We seek the strain along [010] under uniaxial stress for which the density of Ni4SiGe (Pmn2_1) equals 8.430 g/cm³ within 0.005 g/cm³. The calculations are done with PBEsol using VASP 6.6.1. Only the settings -1, 0, +1 and +2 % were available for the runs.

A first calculation at 0 % returns 8.401 g/cm³. The value obtained so far is too low. Since stretching a crystal usually lowers its density, the search moves to -1 %. This run gives 8.433 g/cm³.

The result falls within the tolerance. In total, the search took two runs. An interpolation between the runs places an exact value of 8.430 g/cm³ near -0.91 %.